Using r2SCAN+D3(BJ) in VASP, we search for the biaxial strain in the (0001) plane at which the band gap of HfSnSe2S2 (P-3m1) equals 0.456 eV, give or take 0.009 eV. Calculations are available only at -1.5, -1, -0.5 and 0 %, so the answer has to be one of these settings.

We begin at 0 % and obtain 0.511 eV. Starting from the end of the range gave a value that was too high. That leaves settings on one side only. With -1 % the result is 0.400 eV. Fitting a straight line to the last two runs puts the target at about -0.50 %. We take -0.5 %, as close as we can get, and find 0.457 eV. That is close enough to 0.456 eV, and the search stops after three runs.